Among 12 crystals that contain cadmium, a crystal with a minimum direct gap of 1.477 eV, to within 0.060 eV, was sought. Candidates were calculated one after another with GLLB-SC, using GPAW. Structural relaxation had been carried out separately, with LDA, prior to these calculations.

The table below gives the known mean atomic mass of each candidate.

```
candidate	mean atomic mass (u)
Zn5CdHg2S8 (Pm)	69
Cd2SeS (P3m1)	84
ZnCd2Te2S (Imm2)	96
Mg3CdSe3S (R3m)	57
Mg5CdTe6 (C2)	83
Cd6TeSe5 (R3)	100
Mg3Cd4HgSe8 (Pm)	85
Cd5HgTe6 (P3m1)	127
Zn5CdHg2Te8 (Pm)	116
MgCdTe2 (P3m1)	98
Cd2TeSe (P3m1)	108
Zn2CdSe3 (P3m1)	80
```

Earlier results for crystals that contain cadmium showed that those with a higher mean atomic mass mostly had a smaller minimum direct gap, and this guided the choice of candidates.

The search began with Zn2CdSe3, which gave a minimum direct gap of 1.833 eV. As the value exceeded the target, the next candidate was Mg3Cd4HgSe8, whose mean atomic mass was higher at 85 u. The result was 1.935 eV. For Mg3Cd4HgSe8, the result moved in the wrong direction, so the mean atomic mass alone did not determine the outcome. Being too high, the result led to the choice of ZnCd2Te2S, a crystal with a higher mean atomic mass of 96 u, which yielded 1.502 eV. This crystal matched the target of 1.477 eV, and the search ended after three runs.